Target: a work function of 2.674 eV for TiN (rock salt), with a tolerance of 0.010 eV. We vary the thickness of a film with (001) faces and calculate each case with RPBE in Quantum ESPRESSO. Structure relaxation was done first, with PBEsol, and the values here build on those structures. The available runs are at 4.2, 8.4, 12.6 and 16.8 Å only.

We start at 4.2 Å and get 2.423 eV. The first run used a setting at the end of the range. Its result was too low. Only settings on one side remain. The next run uses 8.4 Å. It gives 2.529 eV. Right direction, too short a step. At 12.6 Å, further on, we get 2.672 eV. That is within the tolerance, so the search stops here.